The question is which biaxial strain in the (0001) plane gives ZnHgS2 (P3m1) a band gap of 0.51 eV, within 0.01 eV. It was answered by calculations with LDA in SIESTA. Bear in mind that we can only look at -3.6, -2.4, -1.2 and 0 %, since those are the settings for which runs can be done here.

Starting from -1.2 %, the first result is 0.47 eV. That is too low, and one run alone does not show which way to move, so a second run was made at -3.6 %. It gives 0.33 eV. A straight line through the last two runs reaches the target at about -0.5 %. The nearest available setting is 0 %, which gives 0.51 eV. That meets the target within the tolerance, which ends the search after three runs.